# Finding a crystal with a chosen longitudinal speed of sound among crystals that contain antimony

Which of these 10 crystals that contain antimony has a longitudinal speed of sound of 4.568 km/s, within 0.040 km/s? We find out by running HSE06 in VASP on one candidate at a time. From earlier calculations we already have the volume per atom of each candidate, and we put them in a table.

| candidate | volume per atom (Å³) |
|---|---|
| CdSiSbAs (I2_12_12_1) | 26.972 |
| Mg2Ge2SbAs2P (C2) | 25.377 |
| Cd2Si2SbAs3 (C2) | 25.389 |
| TiIrSb (half-Heusler) | 18.968 |
| B2SbAs (P-4m2) | 15.670 |
| CsZnSb (P-6m2) | 36.962 |
| MgGeSbAs (I2_12_12_1) | 27.768 |
| Cd2Si2Sb3As (C2) | 28.524 |
| HfIrSb (half-Heusler) | 20.531 |
| ZrIrSb (half-Heusler) | 20.850 |

Among crystals that contain antimony, a larger volume per atom mostly goes with a lower longitudinal speed of sound, judging by earlier results. That guides our choice here.

First up is ZrIrSb. It comes out at 5.101 km/s. Since we're above the target, we try Mg2Ge2SbAs2P, with its larger volume per atom of 25.377 Å³. It gives 4.879 km/s. The result is above the target, so we go for a larger volume per atom. With MgGeSbAs, at 27.768 Å³, we get 4.399 km/s. A straight line through the last two results puts the target at a volume per atom of about 26.926 Å³. Of the crystals left, CdSiSbAs comes nearest, at 26.972 Å³, and gives 4.372 km/s. That goes against the rule of thumb: CdSiSbAs takes us away from the target. Clearly volume per atom isn't the whole story, so we continue. Since we're below the target, we try Cd2Si2SbAs3, with its smaller volume per atom of 25.389 Å³. It gives 4.587 km/s. This crystal meets 4.568 km/s, and we need to look no further.